The aim was a band gap of 0.711 eV for SnSe (Pnma), to within 0.009 eV, by adjusting the number of layers. The calculations used PBEsol in SIESTA. The crystal structures had been relaxed with rev-vdW-DF2 before these calculations. Runs are possible at 1, 2, 3 and 4 layers and at no other settings.

At 1 layer, the calculation gives 0.943 eV.

With the first run at the end of the available range giving a value that is too high, all remaining settings lie on one side of it. Of these, 3 layers is tried next and gives 0.714 eV. This lies within the tolerance, so the search ends here.